The volume per atom of MgZn2SnO4 (P-42m) as a function of the pressure

Using GPAW with PBE, we search for the pressure at which the volume per atom of MgZn2SnO4 (P-42m) comes to 13.1 Å³ within 0.1 Å³. The choice is restricted to the settings 0, 4, 8 and 12 GPa, since runs are possible at these values only.

The search begins at 0 GPa, with a result of 14.0 Å³. It is well established that pressure lowers the volume per atom. With the current value too high, the sensible next choice is 8 GPa, and it yields 13.1 Å³. Since this lies within the tolerance, no further runs are needed.